**Finding the share of Ag replaced by Cu that gives AgBr (zinc blende) a chosen volume per atom**

The volume per atom of AgBr (zinc blende) is to be brought to 24.0 Å³, within 0.4 Å³, by varying the share of Ag replaced by Cu. Each run is an r2SCAN+D4 calculation in the unnamed plane-wave code. The accessible settings are limited to 0, 25, 50, 75 and 100 %.

First run: 50 %, giving 25.7 Å³. Too high. With one run the direction is unknown, so a second run is made at 0 %. It gives 30.0 Å³. By a straight line through the last two points, the target lies at about 70 %. 75 % is nearest and gives 24.0 Å³. The target 24.0 Å³ is met within the tolerance, and the search ends.

Summary of all runs, in chronological order:

| share replaced (%) | volume per atom (Å³) |
|---|---|
| 50 | 25.7 |
| 0 | 30.0 |
| 75 | 24.0 |